Search for the share of Pd replaced by Bi that brings the lattice parameter c of PdTe (NiAs type) to 5.7553 Å, within 0.0070 Å, using HSE06 calculations in the unnamed plane-wave code. We are restricted to 0, 4.17, 6.25 and 12.5 %. Any other setting cannot be run.

The first calculation, at 6.25 %, comes out at 5.7882 Å.

Result above target, direction not yet known. A further run at 0 % gives 5.6895 Å.

From a linear estimate the target lies at about 4.2 %. The run at 4.17 %, as near as is available, gives 5.7553 Å.

Inside the tolerance, so search finished. Total: three runs.